**ZrTi2WC4 (R-3m): finding the biaxial strain in the (0001) plane that gives the wanted volume per atom**

We calculate the volume per atom of ZrTi2WC4 (R-3m) with r2SCAN in VASP 6.6.1 at several values of the biaxial strain in the (0001) plane, and stop when it reaches 10.624 Å³ within 0.050 Å³. We restrict the search to -3, -1.5, 0, +1.5 and +3 %, since the setup allows runs at these settings only.

We start at 0 % and get 10.878 Å³. The result so far is too high. Since stretching a crystal usually gives it more volume, the search moves to -3 %, which gives 10.435 Å³. The last two runs define a straight line that meets the target at roughly -1.7 %. We take -1.5 %, the nearest available setting, and obtain 10.654 Å³. This falls within the tolerance, which completes the search in three runs.